# Tuning the uniaxial stress of PtSn (NiAs type) by strain along [1-100] under uniaxial stress

The aim is to find the strain along [1-100] under uniaxial stress that gives PtSn (NiAs type) a uniaxial stress of 1.49 GPa, to within 0.20 GPa. Runs with MACE-MPA-0 in MACE 0.3.16 settle the question. Runs are available only at the following settings: -2, -1, +1 and +2 %.

Starting at -1 %, the calculation gives -0.77 GPa. The value so far is too low. Since more stretching needs more tensile stress, the next setting to try is +1 %, and it gives 0.76 GPa. The last two runs, joined by a straight line, give an estimate of about +2.0 %. The next run therefore goes to +2 %, the nearest available setting, giving 1.51 GPa. This result is close enough to the target of 1.49 GPa, and the search stops after three runs.

Here is the full list of runs, kept in the order in which they were made.

| strain (%) | uniaxial stress (GPa) |
|---|---|
| -1 | -0.77 |
| 1 | 0.76 |
| 2 | 1.51 |